The search varies the strain along [0001] under uniaxial stress until the band gap of Mg6ZnO7 (R-3m) matches 3.344 eV within 0.010 eV, using PBE+D3(BJ) in CP2K 2026.2. A separate method, PBE, supplies the relaxed crystal structures used here. Only the settings -1.6, -0.8, 0, +0.8 and +1.6 % are available for this search.

At 0 %, the first calculation gives 3.225 eV. The value is too low, and a single run gives no direction, so the next run uses +1.6 %. It yields 3.095 eV. The last two runs, joined by a straight line, point to about −1.46 %. The search takes −1.6 %, the nearest available, and obtains 3.342 eV. This lies within the tolerance, so the search stops here.